The goal is to find the biaxial strain in the (0001) plane that brings the effective electron mass of WMoSe4 (P-6m2) to 0.530 mₑ, with a tolerance of 0.010 mₑ. Each run is a PBE+D3(BJ) calculation in VASP. In this exercise, calculations are limited to -1.2, 0, +1.2 and +2.4 %.

Our first run is at 0 %. The result is 0.490 mₑ.

This value is below the target. With only one point, the direction is not yet clear, so we try +1.2 % next and get 0.535 mₑ.

This is within the tolerance, so the search ends here.